Setting the lattice parameter a of ZrNbGe2O8 (P-4m2) through the pressure

At which pressure does the lattice parameter a of ZrNbGe2O8 (P-4m2) come to 3.4626 Å, within 0.0020 Å? I answered this with calculations using SevenNet-l3i5 in SevenNet 0.13.0. Only 0, 1.5, 3, 4.5 and 6 GPa can be used as settings.

Starting at 1.5 GPa, I obtain 3.4883 Å. I found the value to be too high. As pressure usually shortens the lattice parameters, the next setting to try was 3 GPa, and it gave 3.4802 Å. A linear estimate from the last two points gives about 6.3 GPa, so I chose the nearest available setting, 6 GPa. This yields 3.4639 Å. This is within the tolerance of the target, so I stopped the search here.